**Determination of the biaxial strain in the (001) plane at which MnAl2FeSn2 (P-4m2) attains a target density of states near the Fermi level**

The question addressed was at which biaxial strain in the (001) plane the density of states near the Fermi level of MnAl2FeSn2 (P-4m2) attains 0.78 states/eV per atom, within 0.01 states/eV per atom. It was answered by LDA calculations performed with SIESTA. Prior to these calculations, the structures were relaxed with PBEsol. Calculations can be performed only at the following settings: -3.6, -2.4, -1.2 and 0 %.

The search was started at 0 %. The result was 0.81 states/eV per atom.

A value above the target was obtained in the first run, which used a setting at one end of the range. The search is therefore continued on the one remaining side, with −1.2 %. The result is 0.78 states/eV per atom.

This lies within the tolerance, and the search is ended.